## Share of P replaced by C needed for a chosen lattice parameter b in Al5GaAs2P4 (Cm)

This search finds the share of P replaced by C for which the lattice parameter b of Al5GaAs2P4 (Cm) equals 3.89 Å within 0.01 Å. Calculations: MACE-MPA-0, MACE. We can only run the calculations at 0, 8.33, 12.5 and 25 %.

We start at 25 %. The result is 3.75 Å.

The first run used an end setting and gave a value that was too low. Only settings on one side remain. The next is 12.5 %, which gives 3.87 Å.

The last step went the right way but not far enough. The next run, at 8.33 %, gives 3.89 Å.

That matches 3.89 Å within the tolerance, and the search is done.

Here are all the runs, in the order they were carried out.

```
share replaced (%)  b (Å)
25                   3.75
12.5                 3.87
8.33                 3.89
```